Among 12 crystals of space group P-6, one is sought whose elastic constant C13 lies within 6.0 GPa of 217.6 GPa. Each candidate is calculated in turn with SevenNet-0 in SevenNet. The volume per atom of each candidate is known from earlier calculations and is listed below.

| candidate | volume per atom (Å³) |
|---|---|
| Ti6GaBSb | 16.086 |
| V3Ga3N8 | 13.536 |
| Ba2MgS3 | 38.891 |
| Ti3Pt3Si2Ge | 15.504 |
| Ta5NbN6 | 11.598 |
| Zr3Co3SiGe2 | 15.432 |
| Hf3Co3SiGe2 | 14.995 |
| Co3W3Si2Ge | 13.075 |
| Hf3Ge3N8 | 14.898 |
| Hf3TaW2N6 | 11.682 |
| Ti3Ir3Si2Ge | 15.019 |
| HfWN2 | 11.523 |

Among crystals of space group P-6, earlier calculations indicate that a larger volume per atom usually goes with a lower elastic constant C13, and the search is guided accordingly. Candidate 1: Zr3Co3SiGe2. Result: 136.6 GPa. The result falls short of the target. The next candidate therefore has a smaller volume per atom: HfWN2 (11.523 Å³), which gives 219.0 GPa. This crystal meets the target of 217.6 GPa, which concludes the search after two runs.